# Finding the strain along [001] under uniaxial stress at which Cd8Se3S5 (Pm) reaches a target volume per atom

The task is to find the strain along [001] under uniaxial stress at which Cd8Se3S5 (Pm) has a volume per atom of 25.299 Å³, to within 0.005 Å³. Calculations with LDA, performed in VASP, provide the answer. Calculations can be carried out only at the following settings: -0.5, 0, +0.5 and +1 %.

We begin at 0 % and obtain 25.233 Å³.
The value obtained so far is too low. Since stretching a crystal usually gives it more volume, the next run uses +1 %, which gives 25.299 Å³.
This agrees with the target of 25.299 Å³ within the tolerance, which concludes the search after two runs.